Which of 10 crystals that contain carbon has a mean nearest-neighbour distance of 2.09 Å, within 0.02 Å? We calculate the mean nearest-neighbour distance for one candidate at a time, using PBEsol in VASP 6.6.1. The table below gives the mean atomic mass of each candidate, which is known in advance.

```
candidate           mean atomic mass (u)
K2CO3 (P6_3/mcm)                    23.0
CeLuB6C6 (R3m)                      32.3
Si5SnPbC5 (Cm)                      43.9
Si3SnC4 (Pmm2)                      31.4
Hf2NbC3 (Immm)                      81.0
Si3PbC4 (Amm2)                      42.4
SrMnCO2 (P4/mmm)                    37.3
Sb4C3 (R-3m)                        74.7
Ta3Al2Mo3C4 (P3m1)                  77.7
Ca5Mg3C16 (Fmmm)                    19.4
```

In earlier results for crystals that contain carbon, crystals with a higher mean atomic mass mostly show a larger mean nearest-neighbour distance. The choice of candidate follows this trend.

The search opens with Ta3Al2Mo3C4, whose mean nearest-neighbour distance turns out to be 2.25 Å.

The value is above the target. We therefore choose Sb4C3, which has a lower mean atomic mass of 74.7 u, and obtain 2.25 Å.

Too high. To bring the value down, we move to a lower mean atomic mass. The next candidate is Si5SnPbC5 with 43.9 u, and it gives 1.96 Å.

The search ends here without a match. Judging by the results so far and the rule that guided the search, the wanted crystal should have a mean atomic mass between 43.9 u and 74.7 u. None of the untried candidates falls in that range. The closest result came from Si5SnPbC5, at 1.96 Å.